### Searching over the biaxial strain in the (001) plane for a target volume per atom in Cr2WSi6 (C222)

The task is to find the biaxial strain in the (001) plane at which Cr2WSi6 (C222) has a volume per atom of 12.03 Å³, within 0.02 Å³. The calculations are carried out with MACE-MPA-0+D3(BJ) in MACE. The runs are restricted to -1, 0, +1 and +2 %, and no other settings can be used.

At 0 %, the first calculation gives 12.20 Å³.

The current value is too high, and stretching a crystal usually gives it more volume. This points towards -1 %, where the result is 12.04 Å³. This is within the tolerance, so the search stops here.